Which of 12 crystals of space group Pm-3m that contain nitrogen has a transverse speed of sound of 3.9 km/s, within 0.1 km/s? The transverse speed of sound is calculated with PET-MAD-S 1.6 in UPET, one candidate at a time. The following table gives the known mean atomic mass for each candidate.

```
candidate  mean atomic mass (u)
La3AlN                    91.54
Ti4C3N                    30.19
Sc3ZrN4                   35.27
Sr3SbN                    79.73
Zr3InN4                   55.57
Hf3CuN4                   81.88
Y3CuN                     68.85
ScIn3N4                   55.68
In4CN3                    64.16
La3ScN                    95.14
V4N3O                     32.72
Lu4PN3                    96.61
```

For crystals of space group Pm-3m that contain nitrogen, earlier results show that mean atomic mass and transverse speed of sound mostly move in opposite directions: a higher mean atomic mass usually means a lower transverse speed of sound. The choice follows from this.

The search starts with Sr3SbN, which gives 2.8 km/s. This is too low, so the next candidate should have a lower mean atomic mass: ScIn3N4, with 55.68 u. It gives 3.9 km/s. This crystal meets the target of 3.9 km/s within the tolerance, so it is the one we wanted.